For Si2GeO6 (C222), we look for the biaxial strain in the (010) plane giving a volume per atom of 14.58 Å³, accepting results within 0.02 Å³. The calculations use PBEsol in Quantum ESPRESSO. Runs are possible at -2, -1, 0, +1 and +2 % and at no other setting.

Starting at -2 % gives a value of 14.33 Å³. At this point the result is too low. It is known that stretching a crystal usually gives it more volume, so the search moves to -1 %, obtaining 14.45 Å³. Drawing a straight line through the two most recent points suggests about +0.1 %. The closest setting that can be used is 0 %, yielding 14.57 Å³. The result is close enough to 14.58 Å³, and the search stops here after three runs.